# Which of the crystals of four elements has the wanted Fermi velocity?

Among 10 crystals of four elements, we want one whose Fermi velocity is 10.91 ×10⁵ m/s, within 0.30 ×10⁵ m/s. The Fermi velocity comes from PBE+D3(BJ) calculations in CP2K, one crystal at a time.

We already know the volume per atom of every candidate from earlier calculations:

| candidate | structure | volume per atom (Å³) |
|---|---|---|
| CuPbPF | P4/mmm | 18.905 |
| GaInSbP | R3m | 27.540 |
| GaInAsN | Pmm2 | 19.075 |
| GeSnSeC | R3m | 22.307 |
| CuGePF | P4/mmm | 14.681 |
| MgSiAsP | R3m | 22.162 |
| ZnPbAsI | Pmm2 | 34.207 |
| GeSnPbC | R3m | 24.335 |
| AlBSbAs | R3m | 20.933 |
| GaInSbN | Pmm2 | 21.299 |

This rule holds for crystals of four elements in earlier results: if the volume per atom is larger, the Fermi velocity is mostly lower. It guides the search.

First we calculate GeSnSeC. Its Fermi velocity is 6.80 ×10⁵ m/s. The result is too low. Next comes a crystal with a smaller volume per atom. We take CuPbPF (18.905 Å³) and get 10.25 ×10⁵ m/s. This falls short. We try CuGePF, with a smaller volume per atom of 14.681 Å³. It gives 10.85 ×10⁵ m/s. This value is close enough to 10.91 ×10⁵ m/s. We have found our crystal.